**A search of crystals that contain germanium for a specified minimum direct gap**

The task was to identify which of 13 crystals that contain germanium has a minimum direct gap of 0.5 eV within 0.1 eV. The minimum direct gap was computed successively for individual candidates with LAK in VASP. All structures used here were relaxed beforehand with PBEsol.

Below, each candidate is listed together with its known mean atomic mass.

| candidate | structure | mean atomic mass (u) |
|---|---|---|
| K2Ge2I3Br3 | Cm | 84.4 |
| Zr2SiGeO8 | Cmm2 | 34.3 |
| Si3Ge | Fmm2 | 39.2 |
| Ge3Sn3N8 | R-3m | 49.0 |
| TiGeO4 | Cmmm | 30.7 |
| Cd2SiGeO6 | R3 | 42.2 |
| Si2GeN4 | Imma | 26.4 |
| SiGe2SnO8 | Imm2 | 35.0 |
| Zr3GeO8 | P-4m2 | 39.5 |
| InAgGe2O6 | R-3 | 46.4 |
| Tl2Ge2I3Br3 | Cm | 117.4 |
| HfGeO4 | P-6m2 | 52.5 |
| HgGeSe2 | Pmn2_1 | 107.8 |

The choice of candidates was guided by earlier results for crystals that contain germanium, in which a higher mean atomic mass mostly goes with a smaller minimum direct gap.

For Zr2SiGeO8, the first candidate, the calculation yields 3.3 eV. The value lies above the target. The next candidate, HgGeSe2, has a higher mean atomic mass of 107.8 u and gives 0.8 eV. A straight line through the two most recent results meets the target at a mean atomic mass near 116.6 u. The nearest remaining candidate, Tl2Ge2I3Br3 with 117.4 u, gives 0.5 eV. This crystal thus satisfies the target of 0.5 eV within the tolerance and is the one sought.